The aim is to find the pressure at which the lattice parameter c of SrSnS3 (R3m) reaches 24.9385 Å within 0.0400 Å. Each run uses rev-vdW-DF2 in CP2K 2026.2. Only the settings 0, 1.5, 3, 4.5 and 6 GPa are available for calculation.

A first calculation at 0 GPa gives 25.2104 Å. The last result was too high. The relevant physical fact is that pressure usually shortens the lattice parameters. Accordingly, 1.5 GPa was chosen next. This run gave 24.9622 Å. This result matches the target of 24.9385 Å within the tolerance. The search ends here, after two runs.